The task: find, among 12 crystals that contain selenium, one with a minimum direct gap of 1.116 eV, to within 0.080 eV. Each candidate is calculated separately with SCAN in GPAW. Geometry: relaxed with PBE before the calculations shown here. Known in advance: the mean atomic mass of each candidate. Here it is:

| candidate | mean atomic mass (u) |
|---|---|
| Mn2TeSe (P-6m2) | 79 |
| Cd3SnSe2S2 (P3m1) | 85 |
| BeCdTeSe (P3m1) | 82 |
| Pb2SeS (R3m) | 131 |
| Mg3CdSe2S2 (P3m1) | 51 |
| Sc2AlGaSe6 (R3) | 66 |
| BeSe (wurtzite) | 44 |
| In2CdSe4 (spinel) | 94 |
| MgZnSe2 (P6_3mc) | 62 |
| GaCuSe2 (I-42d) | 73 |
| Na2Bi2SeS3 (Imm2) | 80 |
| Cs2Rb2Se3S3 (Cm) | 77 |

Earlier results for crystals that contain selenium give a useful rule. A higher mean atomic mass mostly comes with a smaller minimum direct gap. So the mean atomic mass guides the choice.

First candidate: Mg3CdSe2S2. Result: 2.536 eV. Too high. We move to a higher mean atomic mass and pick Mn2TeSe, whose mean atomic mass is 79 u. This gives 1.107 eV. So the search ends with this crystal, close enough to 1.116 eV.